The task is to find, among 11 crystals of space group Pm-3m, a crystal with a mean nearest-neighbour distance of 2.605 Å, within 0.040 Å. Each candidate is calculated in turn with PBE in VASP 6.6.1.

Here are the candidates together with their known mean atomic mass.

| candidate | mean atomic mass (u) |
|---|---|
| RbNa3F4 | 28.80 |
| Pb3SbN | 151.47 |
| Mg3MnNi8Sn4 | 67.01 |
| ZrHf3N4 | 85.34 |
| Sr3BiN | 97.17 |
| Fe4C | 47.08 |
| Na4I3Cl | 63.51 |
| YGa6 | 72.46 |
| Sn4Se3S | 92.98 |
| HfCr3N4 | 48.81 |
| Pb4SeS3 | 125.49 |

Earlier results give us a hint for crystals of space group Pm-3m. Those whose mean atomic mass is higher mostly have a mean nearest-neighbour distance that is larger, so we pick candidates with that in mind. Our first calculation is for Sr3BiN, and it gives a mean nearest-neighbour distance of 2.846 Å. With the result above the target, the next choice is Mg3MnNi8Sn4, which has a lower mean atomic mass of 67.01 u. Its result is 2.629 Å. That meets the target of 2.605 Å, and this crystal is the one we were after.